A search among films that contain germanium for a given ionisation energy

We search 12 films that contain germanium for an ionisation energy of 5.72 eV. The tolerance is 0.10 eV. Candidates are calculated one after the other with PBEsol in GPAW 26.7.0.

Earlier calculations provide the following values of mean nearest-neighbour distance.

```
candidate          crystal structure                               film  mean nearest-neighbour distance (Å)
Ge3Sn2C(11-20)                  P3m1                              3.9 Å                                 2.24
Mg2Ge(111)              antifluorite                             11.0 Å                                 2.72
Ge2SnTe2Se(010)                   Cm                              6.3 Å                                 2.68
CdGeAs2(110)                   I-42d                              6.3 Å                                 2.46
Ca2GeSn(010)                    Amm2                              4.6 Å                                 2.88
AuGe2SbTe5(11-20)               P3m1                              4.2 Å                                 2.69
MgGeSe3(11-20)                   R3c                             13.2 Å                                 2.41
Ge5Te4S(010)                      Cm                              4.1 Å                                 2.65
Ge3Sn2Te3S2(010)                  Cm                              6.2 Å                                 2.61
SiGe2Cl(001)                       –  10 Å, H-capped, Cl at the surface                                 2.26
ZnGeN2(11-20)                    R3m                              6.4 Å                                 1.85
Si3GeBr(010)                       –  13 Å, H-capped, Br at the surface                                 2.32
```

Among films that contain germanium, those with a larger mean nearest-neighbour distance mostly have a lower ionisation energy, according to earlier results. The search uses this trend.

1. For Ge3Sn2C(11-20), the first candidate, the ionisation energy is 4.59 eV.
2. Below the target, the search moves to a smaller mean nearest-neighbour distance and takes ZnGeN2(11-20) (1.85 Å). This gives 5.68 eV.

The tolerance is met. The search is complete after two runs.